At which pressure does the volume per atom of Si2PbS (Cm) reach 20.286 Å³, within 0.200 Å³? Calculations with rev-vdW-DF2 in VASP answer this. Only the settings 0, 1.5, 3 and 4.5 GPa are available for a run, and the search stays within them.

A first run at 0 GPa returns 24.728 Å³. At this point the value is too high. The next run uses 1.5 GPa, because pressure lowers the volume per atom, and it gives 21.844 Å³. The last two runs, joined by a straight line, point to about 2.3 GPa. At 3 GPa, the nearest available setting, we find 21.038 Å³. A linear estimate gives about 4.4 GPa. Since 4.5 GPa is the nearest available setting, we run it and get 20.396 Å³. The search ends here, since the result matches 20.286 Å³ within the tolerance.